# Control of the uniaxial stress of ZrHfSiGeO8 (I-4m2) by the strain along [110] under uniaxial stress

Calculations with PBE in VASP locate the strain along [110] under uniaxial stress at which the uniaxial stress of ZrHfSiGeO8 (I-4m2) comes to -4.02 GPa, accepting a deviation of 0.40 GPa. We compute this quantity only at -3, -1.5, +1.5 and +3 %.

At +1.5 %, the calculation yields 2.17 GPa.

So far the value is too high. The known trend that more stretching needs more tensile stress points toward -3 %, and the run there produces -4.30 GPa. The result meets the tolerance, and no further runs are needed.